The task is to find the biaxial strain in the (001) plane at which Mn2WSn (Heusler) has a density of 11.791 g/cm³, to within 0.030 g/cm³, using calculations with PBE in CP2K. For this task, the runs have been set up at 0, +1.2, +2.4 and +3.6 % and at no other settings.

At 0 %, where we start, the calculation gives 11.953 g/cm³. Since the value is too high and stretching a crystal usually lowers its density, there is no need to test settings on the other side. The next run, at +2.4 %, produces 11.610 g/cm³. A straight line through the last two runs reaches the target at about +1.1 %. The nearest available setting is +1.2 %, and it gives 11.783 g/cm³. The result is within the accepted tolerance, so we can stop.